The aim is to find, among 11 elemental crystals, one with a product of resistivity and mean free path of 8.89 ×10⁻¹⁶ Ω m² to within 0.40 ×10⁻¹⁶ Ω m². Each candidate is calculated in turn with PBE in GPAW 26.7.0.

The table lists the volume per atom for each candidate, taken from earlier calculations.

<table>
<tr><th>candidate</th><th>structure</th><th>volume per atom (Å³)</th></tr>
<tr><td>Os</td><td>hcp</td><td>14.203</td></tr>
<tr><td>Hf</td><td>hcp</td><td>22.590</td></tr>
<tr><td>Mg</td><td>hcp</td><td>22.786</td></tr>
<tr><td>Ir</td><td>fcc</td><td>14.442</td></tr>
<tr><td>W</td><td>bcc</td><td>16.114</td></tr>
<tr><td>Ag</td><td>P6_3/mmc</td><td>17.801</td></tr>
<tr><td>Pt</td><td>fcc</td><td>15.632</td></tr>
<tr><td>Co</td><td>fcc</td><td>10.946</td></tr>
<tr><td>Pb</td><td>fcc</td><td>31.780</td></tr>
<tr><td>Sr</td><td>hcp</td><td>55.445</td></tr>
<tr><td>Mo</td><td>bcc</td><td>15.779</td></tr>
</table>

Candidates are chosen using a trend seen in earlier results for elemental crystals. Those with a larger volume per atom mostly show a larger product of resistivity and mean free path. We begin with Co, which gives 4.57 ×10⁻¹⁶ Ω m². The result falls short of the target. We move to a larger volume per atom and take Ag (17.801 Å³), which yields 8.79 ×10⁻¹⁶ Ω m². This is within the tolerance, so this crystal is the one sought.